Aim: to find the strain along a shortest lattice vector under uniaxial stress at which the mean nearest-neighbour distance of AgBiCl4 (single layer) reaches 2.6952 Å, within 0.0009 Å. Method: PBEsol calculations in VASP 6.6.1. No setting other than 0, +1, +2 and +4 % can be used in the runs.

At +4 % the first result is 2.7073 Å.

The current result is too high. It is known that stretching a crystal usually moves its atoms apart, so the search moves to +1 %, where the value is 2.6946 Å.

With this result inside the tolerance, the search is concluded.